I tried to identify which of 10 crystals of space group R32 has a Debye temperature matching 150.18 K within 20.00 K. For this I ran PET-MAD-S 1.6 calculations in UPET, one candidate at a time.

For every candidate the mean atomic mass was known beforehand, as shown in the table.

```
candidate,mean atomic mass (u)
HfNb5N6,61
Lu2Mg,125
TaNb2N3,68
Zr2CdHgS6,69
TaW2N3,98
AlInSe3,76
WMo2C3,69
InPd5,108
GaInS3,56
W3P2N,105
```

Since earlier results for crystals of space group R32 show that a higher mean atomic mass mostly means a lower Debye temperature, I used the mean atomic mass to decide where to look next.

The search started with WMo2C3, whose Debye temperature turned out to be 608.80 K.

This was too high, so I chose a crystal with a higher mean atomic mass next: Lu2Mg, whose mean atomic mass is 125 u. It gave 139.84 K.

That meets the target of 150.18 K within the tolerance, so this is the crystal I wanted, found after two runs.